At which biaxial strain in the (001) plane does the density of BaSrTi2O6 (Fm-3m) reach 5.23 g/cm³, within 0.02 g/cm³? Calculations with PBE in GPAW 26.7.0 can answer this. Runs were possible at a fixed set of settings only. These were 0, +1.5, +3 and +4.5 %.

The search begins at 0 %, with a result of 5.46 g/cm³. It is known that stretching a crystal usually lowers its density. With the value too high, the search turns to +1.5 %. The result there is 5.35 g/cm³. Fitting a straight line to the last two runs gives about +3.1 %. So the next run is at +3 %. It gives 5.24 g/cm³. That meets the target of 5.23 g/cm³, so the search is over.

All of these runs are collected in the table below. They appear in the order they were made.

\begin{tabular}{lr}
\hline
strain (\%) & density (g/cm³) \\
\hline
0 & 5.46 \\
1.5 & 5.35 \\
3 & 5.24 \\
\hline
\end{tabular}